Goal: find the biaxial strain in the (10-10) plane that brings the density of TiS (NiAs type) to 4.478 g/cm³, give or take 0.005 g/cm³. Method: r2SCAN, code: the unnamed code. Calculations can be done at -2.4, -1.6, -0.8 and 0 %, and at no other setting.

We start at -2.4 % and get 4.584 g/cm³.

Our last value was too high, and since stretching a crystal usually lowers its density, we know where to look next. The run at -0.8 % gives 4.510 g/cm³.

The linear estimate from the two latest results is about -0.11 %. At 0 %, the nearest available setting, the result is 4.476 g/cm³.

This is close enough to the target of 4.478 g/cm³, and the search stops after three runs.

All runs from the steps above are gathered here in order of execution.

```
strain (%)	density (g/cm³)
-2.4	4.584
-0.8	4.510
0	4.476
```